# Density of Zr (hcp) as a function of biaxial strain in the (10-10) plane

The aim here is to find the biaxial strain in the (10-10) plane at which Zr (hcp) has a density of 6.39 g/cm³, give or take 0.01 g/cm³. Each run uses MACE-MPA-0 in MACE 0.3.16. Runs can be done only at 0, +1, +2 and +3 %, and at no other settings.

First up is 0 %, giving 6.45 g/cm³. +2 % comes next, because the value is too high and stretching a crystal usually lowers its density. This run gives 6.33 g/cm³.

A straight line through the last two runs reaches the target at about +1.0 %. The nearest available setting is +1 %, which gives 6.39 g/cm³. That is within tolerance of the target, so the search stops here after three runs.

For reference, the runs described so far are collected below in the order in which they were made.

| strain (%) | density (g/cm³) |
|---|---|
| 0 | 6.45 |
| 2 | 6.33 |
| 1 | 6.39 |